The task is to find, among 9 crystals that contain hafnium, one whose elastic constant C12 equals 603 GPa to within 6 GPa. Candidates are calculated one after another with PET-OMat-S, using UPET 0.3.1.

Earlier calculations provide the mean nearest-neighbour distance of each candidate, as listed below.

```
candidate  structure  mean nearest-neighbour distance (Å)
Zr3Hf2Al         R32                                 3.03
HfPbSbN         P3m1                                 2.49
HfTi2VO8        P422                                 1.93
CsYHf2O6      P4/mmm                                 2.21
ZrHfZn6         I4mm                                 2.77
BaHfTi2O6     P4/mmm                                 2.09
HfCuN2      I4_1/amd                                 2.13
ZrHfN2      I4_1/amd                                 2.25
HfV2WN2         P4mm                                 2.12
```

Among crystals that contain hafnium, previous calculations indicate that a larger mean nearest-neighbour distance usually goes with a lower elastic constant C12. This trend informs which candidate to examine next. For Zr3Hf2Al, the first crystal examined, the result is 65 GPa. The last result lies below the target, which points to a crystal with a smaller mean nearest-neighbour distance. HfTi2VO8, at 1.93 Å, produces 601 GPa. This crystal is therefore the one sought, and the search ends here.